**Target Debye temperature in crystals of space group Pmc2_1: candidate search**

Search among 15 crystals of space group Pmc2_1 for a Debye temperature of 387.89 K, within 9.00 K. Method: MACE-MPA-0 in MACE 0.3.16, one candidate per run.

The volume per atom of each candidate is known from earlier calculations:

```
candidate   volume per atom (Å³)
VPt2Si3                   14.472
TaWSi2                    14.662
PdIrSi2                   14.704
SrSc2NbO6                 12.255
Ru2SiGe                   14.429
ScTaGa2Ag2                17.771
MnFeB2                     7.861
Ni2SiGe                   12.867
CoPdSi2                   13.125
YNbO4                     12.809
ScTaGa2Pt2                16.617
NiRuGe2                   14.396
MgZnSnO4                  11.910
CoIrSi2                   13.020
Ta2NbP3                   15.991
```

Among crystals of space group Pmc2_1, a larger volume per atom mostly goes with a lower Debye temperature, according to earlier results. The search uses this. The first candidate is ScTaGa2Pt2, with a Debye temperature of 279.01 K. That is too low. Next comes a crystal with a smaller volume per atom: TaWSi2, at 14.662 Å³. It gives 351.18 K. From a straight line through the last two points, the target corresponds to a volume per atom of about 13.668 Å³. CoPdSi2, at 13.125 Å³, comes nearest among those left and yields 448.18 K. The last two results, joined by a straight line, place the target near a volume per atom of 14.080 Å³. NiRuGe2, with 14.396 Å³, is closest of those left. Result: 386.43 K. This crystal satisfies the search for 387.89 K. Total: four runs.